### Looking for the strain along [110] under uniaxial stress that gives ZrSiTe (P4/nmm) the wanted mean nearest-neighbour distance

We want the mean nearest-neighbour distance of ZrSiTe (P4/nmm) at 2.7644 Å, within 0.0020 Å, and need the strain along [110] under uniaxial stress that gets us there. Method: PBE+D3(BJ), program: GPAW 26.7.0. The available settings are limited to -3, -2, -1 and 0 %, and the answer must be sought among these.

We started at -2 % and got 2.7353 Å. With the value too low and knowing that stretching a crystal usually moves its atoms apart, we step over to 0 %. That run gives 2.7649 Å.

Close enough to 2.7644 Å, so we're done. Interpolated between runs, exactly 2.7644 Å would come at roughly -0.03 %.